The search covers 12 films with (010) faces. For each candidate, Quantum ESPRESSO 7.5 calculates the ionisation energy with PBEsol. The target is 3.59 eV, with a tolerance of 0.10 eV. Each candidate has a band gap from earlier calculations. These values are collected in the following table.

```
candidate,crystal structure,film,band gap (eV)
LaYO3(010),C2/m,7.6 Å,2.805
AlGa2InP4(010),Cm,3.9 Å,1.946
Sc3Al2N5(010),Immm,4.4 Å,1.159
Mg2Be4P3N(010),Cm,5.3 Å,0.708
Y2ScInN4(010),C2/m,8.4 Å,0.448
Li4SiGeO6(010),Cm,14.2 Å,4.161
BaSeS(010),Cc,4.8 Å,1.690
HfTiO4(010),P2_12_12,5.1 Å,3.041
Li5BrCl4(010),Immm,7.7 Å,4.826
BaH2(010),Pnma,10.3 Å,2.510
ZnCd3Te4(010),Cm,11.3 Å,1.569
TaInO4(010),P2/c,17.4 Å,3.154
```

Among films with (010) faces, a larger band gap mostly goes with a higher ionisation energy. The search uses this to choose the next candidate.

Candidate one is LaYO3(010). It yields 4.20 eV. The result lies above the target. The search moves to a smaller band gap. The next candidate is AlGa2InP4(010), with 1.946 eV. It yields 5.80 eV. The result for AlGa2InP4(010) does not follow the rule of thumb. It lies further from the target. Other factors besides the band gap matter. Since the value is too high, the next crystal needs a smaller band gap. Y2ScInN4(010) has a band gap of 0.448 eV. Its calculated value is 3.54 eV. This is the crystal the search was looking for. It was found after three runs.